We look for a crystal with a minimum direct gap of 0.95 eV, give or take 0.08 eV, among 11 crystals of space group R-3m. Each candidate is calculated in turn with PBEsol in FLEUR MaX-R8.1. Structural relaxation was done beforehand with HSE06.

The table below lists the mean atomic mass of each candidate, which is already known.

```
candidate	mean atomic mass (u)
BaSiF6	34.9
LiInO2	38.4
Li4BrN	20.3
NbAgN2	57.2
LiInSe2	69.9
GaAgO2	52.4
NaGaO2	31.2
SrZrN2	51.7
LiGaO2	27.2
AlAgSe2	73.2
LiInS2	46.5
```

In crystals of space group R-3m, as earlier results show, the minimum direct gap mostly decreases as the mean atomic mass becomes higher. This served as our guide in the search.

The search begins with LiGaO2. Its minimum direct gap is 2.94 eV.

Since the value is too high, the next choice is LiInS2, with a higher mean atomic mass of 46.5 u. Its result is 1.84 eV.

The next candidate is chosen with a straight line through the last two results, which meets the target at a mean atomic mass of about 62.1 u. This is closest to NbAgN2 (57.2 u), which gives 0.95 eV.

This is within the tolerance of the target value, so this crystal is the one we wanted and no further candidates need to be checked.